The task is to determine the share of Li replaced by Na that brings the effective electron mass of Li8HfO6 (R-3) to 0.60 mₑ, allowing a deviation of 0.01 mₑ. Each run is a PBEsol calculation in VASP 6.6.1. Consider only 12.5, 62.5, 75 and 100 %, since runs at any other setting are not possible here.

The first run, at 75 %, gives 0.43 mₑ. This is too low. One run does not show which direction raises the value, so a second run is made at 62.5 %. It gives 0.46 mₑ. The line through the two most recent results meets the target at roughly 4 %. Rounded to an available setting, this is 12.5 %, giving 0.60 mₑ. Since this agrees with the target 0.60 mₑ within the tolerance, the search stops here.